Our question concerns AlInAsP (Pmm2): for which strain along [100] under uniaxial stress is its volume per atom equal to 24.15 Å³, within a tolerance of 0.02 Å³? We answer it by calculation, using GPAW with PBEsol. Only the settings -2, -1, 0, +1 and +2 % are available for the calculations.

The first run, at 0 %, gives 23.99 Å³.

The value so far is too low. We know that stretching a crystal usually gives it more volume, so the next setting to try is +2 %. It gives 24.19 Å³.

Since the results at 0 % and +2 % enclose the target, the next run is at +1 %, between the two. The result is 24.09 Å³.

At this stage we have tried the neighbouring settings +1 % and +2 %. The target of 24.15 Å³ lies between their results, but neither falls within the tolerance, so the search stops here. The nearest result belongs to +2 % and equals 24.19 Å³. A linear estimate places the target at roughly +1.6 %.

The table below lists all the runs described above, in the order in which they were carried out.

\begin{tabular}{lr}
\hline
strain (\%) & volume per atom (Å³) \\
\hline
0 & 23.99 \\
2 & 24.19 \\
1 & 24.09 \\
\hline
\end{tabular}